### Biaxial strain in the (11-20) plane needed to reach a target density for TaNbC (P3m1)

Sought here is the biaxial strain in the (11-20) plane that gives TaNbC (P3m1) a density of 11.504 g/cm³ within 0.050 g/cm³. The values come from PBE in SIESTA 5.4.2. Runs are possible only at -3, -1.5, 0, +1.5 and +3 %.

A first calculation at 0 % returns 11.259 g/cm³. It is known that stretching a crystal usually lowers its density. With the current value too low, that points to -3 %, and the run there gives 11.717 g/cm³. Drawing a straight line through the last two points puts the target near -1.6 %, so -1.5 % comes next and gives 11.487 g/cm³. The target of 11.504 g/cm³ is met within the tolerance, and the search is complete after three runs.